**Searching crystals of space group R3 that contain oxygen for a target band gap**

This entry identifies which of 9 crystals of space group R3 that contain oxygen has a band gap of 3.746 eV, within 0.090 eV. It calculates the band gap for one candidate at a time with PBE+D3(BJ) in Quantum ESPRESSO. A separate method, PBEsol, supplies the relaxed crystal structures used here.

The following table lists the mean atomic mass of each candidate, which is already known.

| candidate | mean atomic mass (u) |
|---|---|
| ZnCdSn2O6 | 51.12 |
| MgZn5O6 | 37.27 |
| AlIn3O6 | 46.74 |
| Al3InO6 | 29.18 |
| Zn2GeSnO6 | 41.81 |
| Al2GaInO6 | 33.45 |
| AlGa3O6 | 33.21 |
| Cd2GeSnO6 | 51.22 |
| ZnCdGe2O6 | 41.90 |

Earlier results for crystals of space group R3 that contain oxygen show that those with a higher mean atomic mass mostly have a smaller band gap. This guides the choice of candidates.

AlIn3O6 comes first and gives 1.832 eV. The result falls short of the target. The search moves to a lower mean atomic mass and takes AlGa3O6 (33.21 u), which gives 3.423 eV. A straight line through the last two results reaches the target at a mean atomic mass near 30.46 u. Nearest among those left is Al3InO6 (29.18 u), with a result of 3.728 eV. The search ends here, after three runs, with this crystal as the answer.